### Searching crystals of four elements for a target minimum direct gap

To find a minimum direct gap of 1.2 eV within 0.2 eV among 11 crystals of four elements, the candidates are calculated one by one with HSE03 in VASP. The structures were taken from an earlier relaxation with PBEsol. The following table gives the known mean atomic mass of every candidate.

| candidate | mean atomic mass (u) |
|---|---|
| Al2Ga5As6P (R3m) | 63.08 |
| Cs2Pb2Br3Cl3 (P4mm) | 102.63 |
| ZrTi2Si3O12 (P1) | 25.73 |
| InNi2SbO6 (R3) | 45.00 |
| Y2ScAlO6 (R-3) | 34.57 |
| GaB3SbN3 (R3m) | 33.24 |
| Ca2VBO6 (R3) | 23.79 |
| La2ScAlO6 (P4/mmm) | 44.58 |
| Mg2Cd4Te3Se3 (P3m1) | 93.16 |
| BaZrAl2O6 (P2_1/m) | 37.85 |
| Y2ScGaN4 (P2/m) | 43.56 |

Among crystals of four elements, a higher mean atomic mass mostly goes with a smaller value of minimum direct gap, according to earlier results. The search makes use of this.

1. The search starts with ZrTi2Si3O12, whose minimum direct gap comes out as 5.6 eV.
2. The result lies above the target. The search therefore moves to Mg2Cd4Te3Se3, whose mean atomic mass is higher at 93.16 u, and obtains 1.2 eV.

The crystal therefore meets the requirement, and no further candidate is examined.